The aim is the pressure that brings the volume per atom of Sr2NbBiO6 (Pmm2) to 14.879 Å³, within 0.100 Å³. Calculations with PBEsol in SIESTA 5.4.2 answer this. Calculations are available only at 0, 4, 8 and 12 GPa.

The first run, at 4 GPa, gives 15.619 Å³.
Because pressure lowers the volume per atom, a value that is too high calls for 8 GPa. This gives 14.885 Å³.
The result matches the target of 14.879 Å³ within tolerance, and no further runs are needed.